Selection of crystals that contain bismuth by minimum direct gap

Question: which of 11 crystals that contain bismuth has a minimum direct gap of 1.28 eV, within 0.10 eV? Method: LDA in SIESTA 5.4.2, one candidate per run. For each candidate, the volume per atom is known from earlier calculations. The values follow.

\begin{tabular}{lrr}
\hline
candidate & structure & volume per atom (Å³) \\
\hline
GeBi2Sb2Te7 & P-3m1 & 31.123 \\
BiClO & P4/nmm & 17.680 \\
TaPb2BiO6 & Fm-3m & 15.113 \\
CaMg2BiAs & P3m1 & 25.347 \\
BiSbTeSe2 & P2/m & 28.793 \\
AlBiO3 & R3c & 10.589 \\
TaSn2BiO6 & Pmm2 & 15.768 \\
Bi2O3 & Fd-3m & 16.850 \\
Ba2TaBiO6 & C2/m & 15.175 \\
GaAu2BiO4 & P-3m1 & 14.102 \\
Li3Bi & Fm-3m & 17.715 \\
\hline
\end{tabular}

Among crystals that contain bismuth, those with a larger volume per atom mostly have a smaller minimum direct gap. The search uses this as a guide.

The search starts with BiClO. The result is 2.63 eV.

The result is above the target. The next candidate should have a larger volume per atom. CaMg2BiAs, at 25.347 Å³, gives 0.61 eV.

The value falls short. Moving to a smaller volume per atom, the next candidate is Li3Bi (17.715 Å³). It gives 1.24 eV.

That is close enough to 1.28 eV. This crystal is the one looked for.